## The pressure at which Sc2Hf2InN5 (R-3m) attains a chosen volume per atom

We next determine the pressure that gives Sc2Hf2InN5 (R-3m) a volume per atom of 13.11 Å³, within 0.05 Å³, through a series of PBE calculations in VASP. Runs are available at 0, 3, 6 and 12 GPa and at no other settings.

Our first calculation was done at 12 GPa. It yields 12.17 Å³. The value so far is too low. Since pressure lowers the volume per atom, the next run moved to 3 GPa, which gave 12.86 Å³.

A straight line through the last two runs reaches the target at about -0.3 GPa. The nearest available setting is 0 GPa, which gives 13.13 Å³. This meets the target of 13.11 Å³ within the tolerance, which concludes the search.